## A search over biaxial strain in the (0001) plane for a target band gap in Hf2SeS3 (P3m1)

At which biaxial strain in the (0001) plane does Hf2SeS3 (P3m1) reach a band gap of 0.9 eV, within 0.1 eV? We determine this by PBE+D3(BJ) calculations with VASP. No settings other than -3, -1.5, 0, +1.5 and +3 % can be used for a run.

We start at −3 % and obtain 0.0 eV. We started at the edge of the range of settings, and the value obtained there falls short of the target. This leaves only one side open. The second step therefore takes −1.5 %, and the calculation returns 0.2 eV. Drawing a straight line through the last two results, we expect the target near +3.7 %. The closest setting we can use is +3 %. It gives 0.9 eV. This lies within the tolerance around the target of 0.9 eV, so the search ends after three runs.

The table that follows records each run in turn, in the order of execution.

| strain (%) | band gap (eV) |
|---|---|
| −3 | 0.0 |
| −1.5 | 0.2 |
| 3 | 0.9 |